## What biaxial strain in the (0001) plane gives ZnCd2Te2Se (P3m1) the band gap we are after

Our target is a band gap of 0.34 eV for ZnCd2Te2Se (P3m1), within 0.01 eV, and the setting to vary is the biaxial strain in the (0001) plane. Each run is a PBEsol calculation in Quantum ESPRESSO 7.5. Any answer has to come from a short list, since runs are available at -0.75, 0, +0.75 and +1.5 % and nowhere in between.

The opening run is made at 0 % and returns 0.32 eV. That is too low, and a single run does not show which way to go, so a second is made at +1.5 %. It gives 0.37 eV. The linear estimate from the two latest runs is about +0.60 %. Running at +0.75 %, the nearest possible setting, gives 0.34 eV. This falls within the tolerance of the target, and the search ends after three runs.